The biaxial strain in the (0001) plane at which Al3Ni (R-3m) reaches a target in-plane stress

Calculations with EAM in LAMMPS 22 Jul 2025 locate the biaxial strain in the (0001) plane at which the in-plane stress of Al3Ni (R-3m) comes to 2.1 GPa, accepting a deviation of 0.3 GPa. We compute this quantity only at -1.5, -0.75, +0.75 and +1.5 %.

The first run, at −0.75 %, gives −1.5 GPa.

The value so far is too low. Since more stretching needs more tensile stress, the next run uses +1.5 %, which gives 2.3 GPa.

This run satisfies the tolerance and completes the search.

Interpolating between the runs places a value of exactly 2.1 GPa at about +1.382 %.